Finding the number of layers that gives MoS2 (P6_3/mmc) a target band gap

At which number of layers does the band gap of MoS2 (P6_3/mmc) come to 0.879 eV, within 0.040 eV? To answer this, PBEsol calculations are run in CP2K at several settings. Before these calculations, the structures had been relaxed with a different method, PBE+D3(BJ). The set of settings for which runs can be carried out is fixed to 1, 2, 3 and 4 layers.

At 1 layer, the first calculation gives 1.809 eV. The first run used the setting at one end of the available range, and its result was too high. Only settings on one side of it remain, so the next run uses 3 layers, which gives 0.985 eV. This is closer, but the target has not yet been reached. The next run continues in the same direction, at 4 layers, and gives 0.884 eV. With this result inside the tolerance, the workflow stops, having used three runs in total.